**Search over share of P replaced by As for a target Young's modulus in GaP (zinc blende)**

Goal: find the share of P replaced by As at which the Young's modulus of GaP (zinc blende) reaches 110.22 GPa, within 1.00 GPa. We run PET-MAD-S 1.6 calculations in UPET. The only settings we can calculate are 0, 25, 50, 75 and 100 %.

We start at 75 % and get 104.74 GPa. The result lies below the target. To find out which way to go, we run at 25 % and get 115.81 GPa. A straight line through the last two runs reaches the target at about 50 %. The nearest available setting is 50 %, and it gives 110.07 GPa. This is within the tolerance, so the search stops here.